Finding the pressure that gives Si2GeC (P3m1) a target volume per atom

We determine the pressure at which Si2GeC (P3m1) has a volume per atom of 13.030 Å³. The tolerance is 0.100 Å³. Calculations use LDA as implemented in CP2K. Calculations are available only at 0, 4, 8 and 16 GPa.

We begin with 0 GPa, which gives 14.481 Å³. The result to date is too high. The next step follows from the fact that pressure lowers the volume per atom. Setting 4 GPa gives 13.496 Å³.

The previous step helped but did not reach the target. We extend to 8 GPa, which gives 13.096 Å³. It matches 13.030 Å³ within the tolerance. The search ends after three runs.